We look for the biaxial strain in its plane that brings the ionisation energy of ZrHfSe2S2 (single layer) to 5.998 eV. A deviation of 0.010 eV is allowed. The method is PBE, in Quantum ESPRESSO. The available settings are -1, 0, +1 and +2 %, and no others.

First run: 0 %. Result: 5.838 eV. The value is below the target. The direction is not yet known. A second run at −1 % gives 5.746 eV. From the last two runs, a straight line puts the target at about +1.7 %. The nearest setting is +2 %. There we get 6.001 eV. This is within the tolerance. The search ends.